This search covers 15 crystals that contain tellurium. The goal is a mean nearest-neighbour distance of 2.5860 Å, within 0.0100 Å. Each candidate is calculated in turn with PBE+D3(BJ) in VASP 6.6.1.

Each candidate has a known mean atomic mass. These values are listed here.

| candidate | mean atomic mass (u) |
|---|---|
| Nb2W2TeSe2S5 (Pm) | 83.3 |
| BiSbTe2 (P3m1) | 146.5 |
| HfPtTeSe3 (P3m1) | 123.0 |
| VPt2Te6 (C2/m) | 134.1 |
| PdPtTe2SeS (Pm) | 111.3 |
| Sb2Te3 (Pnma) | 125.3 |
| NbW3Te2Se6 (P3m1) | 114.5 |
| TiW3Te2Se6 (Pmm2) | 110.7 |
| WMoTe2Se2 (Pmn2_1) | 115.5 |
| ZnTe (zinc blende) | 96.5 |
| WMoTe4 (P2_1/m) | 131.7 |
| Hf4TeSe3S4 (Cm) | 100.6 |
| HfTeSe (P2/m) | 128.4 |
| HfTaTe2S2 (P2/m) | 113.1 |
| ZrMoTe4 (Pmn2_1) | 116.3 |

Earlier results for crystals that contain tellurium show a trend. Those with a higher mean atomic mass mostly have a larger mean nearest-neighbour distance. This trend guides the choice of candidates.

Candidate one is WMoTe2Se2. Its calculated mean nearest-neighbour distance is 2.6140 Å. The value is too high. The next crystal, PdPtTe2SeS, has a lower mean atomic mass of 111.3 u. The result is 2.5423 Å. By a straight line through the last two results, the target lies near a mean atomic mass of 113.9 u. The next candidate is NbW3Te2Se6, with 114.5 u. It gives 2.5841 Å. This matches the target of 2.5860 Å within the tolerance. The search ends with this crystal.